Our question is which of 8 point defects in crystals that contain oxygen has a change in volume per atom of -0.91 %, allowing a tolerance of 0.20 %. We calculate the change in volume per atom with r2SCAN+rVV10 in the unnamed plane-wave code, one candidate after another.

For each candidate we also know the distance to the site's neighbours from previous calculations. These values are collected in the following table.

| candidate | crystal structure | defect | mean distance to neighbours (Å) |
|---|---|---|---|
| Mg2VO3 | Immm | S-doped, cell of 36 atoms | 2.299 |
| Bi2SeO2 | I4/mmm | Al-doped, cell of 25 atoms | 1.824 |
| PbO2 | rutile | 3.12% C | 2.275 |
| Ba2HfPbO6 | P4/mmm | F-doped, cell of 40 atoms | 2.262 |
| CaZnO2 | P-4m2 | Sn-doped, cell of 32 atoms | 2.192 |
| AlGa3O6 | R3 | Ge-doped, cell of 40 atoms | 2.049 |
| GaAgO2 | Pna2_1 | Al-doped, cell of 32 atoms | 1.761 |
| La2MgMnO6 | R-3 | Li-doped, cell of 40 atoms | 2.022 |

Earlier work on point defects in crystals that contain oxygen shows a trend that helps here, since a larger distance to the site's neighbours tends to come with a larger change in volume per atom. Following this trend, we can pick the next candidate more sensibly.

1. For S-doped Mg2VO3, the first candidate, the result is 4.44 %.
2. Since the result is too high, the next candidate should have a smaller distance to the site's neighbours. Al-doped Bi2SeO2, at 1.824 Å, gives -1.31 %.
3. Since the result is too low, the next candidate should have a larger distance to the site's neighbours. Li-doped La2MgMnO6, at 2.022 Å, gives -0.80 %.

With this result we have found the crystal we were after, and no further calculations are needed. In total, the search for -0.91 % took three runs.